At which biaxial strain in the (0001) plane does Sc4AlN5 (R-3m) have an in-plane stress of −7.00 GPa, to within 1.00 GPa? Calculations with PBEsol in Quantum ESPRESSO 7.5 are used to answer this. At present, the calculations can be carried out at -2.4, -1.2, +1.2 and +2.4 % only.

The search begins at +2.4 %, which gives 11.36 GPa. Our value at this stage is too high, and more stretching needs more tensile stress. The next setting is therefore +1.2 %, with a result of 5.93 GPa. From the last two runs, a straight line puts the target at about −1.7 %. Closest to that is −1.2 %, with a result of −6.56 GPa. This lies within the tolerance, so the search ends here.